The task is to find, among 12 crystals of four elements, one whose degree of spin polarisation near the Fermi level is 19.93 %, within 3.00 %. I calculate candidates one by one with LDA in GPAW 26.7.0.

Here is the mean nearest-neighbour distance for each candidate, as known from earlier calculations.

```
candidate,structure,mean nearest-neighbour distance (Å)
TaNbCrC3,P3m1,2.12
TaCoNiIr,Pmmm,2.58
MnCoRhGe,F-43m,2.51
MnFeCo3Pd3,Pmmm,2.51
TaMnAlPt,F-43m,2.63
TiCrPb2O6,P4/mmm,2.06
La2ScFeO6,P4/mmm,2.06
Ba2FeCoO6,Fm-3m,2.08
MnCoIrGe,F-43m,2.53
TaNbCrC3,I4mm,2.08
Sr2TiMnSe6,Fm-3m,2.60
Ca2FeCoO6,Fm-3m,1.99
```

Among crystals of four elements, a larger mean nearest-neighbour distance mostly goes with a lower degree of spin polarisation near the Fermi level, according to earlier results. That guides which candidate I try. The first candidate is TaNbCrC3 (I4mm), with a degree of spin polarisation near the Fermi level of 23.75 %. That is too high, so I take a crystal with a larger mean nearest-neighbour distance next: TaNbCrC3 (P3m1), whose mean nearest-neighbour distance is 2.12 Å. It gives 38.19 %. The value for TaNbCrC3 (P3m1) moves away from the target, which shows that the mean nearest-neighbour distance is not the whole story. Since the result lies above the target, I pick MnCoRhGe, whose mean nearest-neighbour distance is larger at 2.51 Å. It gives 27.32 %. The value is too high. Next is Sr2TiMnSe6, with a larger mean nearest-neighbour distance of 2.60 Å, and it gives 15.15 %. Going by a straight line through the last two results, the target lies near a mean nearest-neighbour distance of 2.56 Å. The closest remaining candidate is TaCoNiIr, at 2.58 Å, which gives 20.83 %. This lies within the tolerance, so the search ends with this crystal after five runs.